Screening crystals of space group I4/m for a target density

The question is which of 9 crystals of space group I4/m has a density of 6.7 g/cm³, within 0.1 g/cm³. The density is calculated for one candidate at a time, with LDA+U in SIESTA 5.4.2.

The table below lists the mean atomic mass of each candidate. These values are already known.

```json
[
  {"candidate": "Ca2TiPbO6", "mean atomic mass (u)": 43.12},
  {"candidate": "Sr2ZrTiO6", "mean atomic mass (u)": 41.03},
  {"candidate": "Sr2TiSnO6", "mean atomic mass (u)": 43.78},
  {"candidate": "Sr2HfTiO6", "mean atomic mass (u)": 49.76},
  {"candidate": "Sr2TiPbO6", "mean atomic mass (u)": 52.63},
  {"candidate": "ZrTiPb2O6", "mean atomic mass (u)": 64.95},
  {"candidate": "Sr2HfSnO6", "mean atomic mass (u)": 56.84},
  {"candidate": "HfTiPb2O6", "mean atomic mass (u)": 73.68},
  {"candidate": "Sr2ZrSnO6", "mean atomic mass (u)": 48.12}
]
```

Among crystals of space group I4/m, a higher mean atomic mass mostly goes with a higher density. Earlier results show this. We use it to choose the next candidate.

1. The first crystal tried is Sr2HfSnO6. The result is 7.2 g/cm³.
2. This result is too high. A crystal with a lower mean atomic mass is tried next. That is Sr2TiPbO6, with a mean atomic mass of 52.63 u. It gives 6.7 g/cm³.

This is within the tolerance of the target. This crystal is the one we were looking for.